At which share of Zn replaced by Cd does the lattice parameter c of BaZnSeO (Pm) reach 13.9952 Å, within 0.0400 Å? Calculations with MACE-MPA-0 in MACE answer this. Sampling is restricted to 0, 25, 50, 75 and 100 %, with nothing in between.

First run: 0 %, giving 13.3809 Å. With the first run at a limit of the range and its value too low, the remaining choices all lie on one side. The run at 25 % yields 13.6644 Å. By a linear estimate, the target lies at about 54 %. Running at the nearest setting, 50 %, yields 13.7694 Å. Moving further in the same direction, a run at 75 % yields 14.0068 Å. This falls within the tolerance, so the search for 13.9952 Å ends with four runs.